**Finding the biaxial strain in the (11-20) plane that gives AlInO3 (R3c) a set band gap**

The task: find the biaxial strain in the (11-20) plane that gives AlInO3 (R3c) a band gap of 2.373 eV, within 0.020 eV. We calculate with PBE+D3 in VASP. Only a fixed set of settings is available: 0, +1.5, +3 and +4.5 %.

We begin with +3 %. This gives 2.154 eV. This is below the target. We do not yet know the direction, so a second run at +1.5 % follows. It yields 2.267 eV.

Fit a straight line to the last two points. It predicts the target at about +0.1 %. At 0 %, the nearest setting, we obtain 2.364 eV. This lies within the tolerance of the target, so the search ends.